# Which biaxial strain in the (100) plane sets the volume per atom of Bi2SeO2 (I4/mmm) to a given value

Question: at what biaxial strain in the (100) plane does the volume per atom of Bi2SeO2 (I4/mmm) reach 19.582 Å³, within 0.040 Å³? I answered this with PET-OMat-S calculations in UPET 0.3.1. Only 0, +1, +2 and +3 % can be run, and nothing in between.

The initial calculation at +3 % gives 19.798 Å³.

Current result: too high. Stretching a crystal usually gives it more volume, so the correction points one way, and +1 % is the next run. It gives 19.312 Å³.

From a linear estimate the target lies at about +2.1 %, so next is +2 %, the closest available. It gives 19.554 Å³.

This meets the target within the tolerance. Total: three runs.